We look for the biaxial strain in the (0001) plane that gives WMoSe4 (P-6m2) a band gap of 1.23 eV, within 0.01 eV, using G0W0@LDA calculations in ABINIT. The atomic positions and cell shapes were taken from rev-vdW-DF2 relaxations done beforehand. The available runs cover -0.8, 0, +0.8 and +1.6 % and nothing in between.

A first run at 0 % returns 1.25 eV. The value is above the target. One point gives no direction, so we try +0.8 % next and get 1.23 eV. The value meets the target of 1.23 eV within the tolerance. The search is complete after two runs.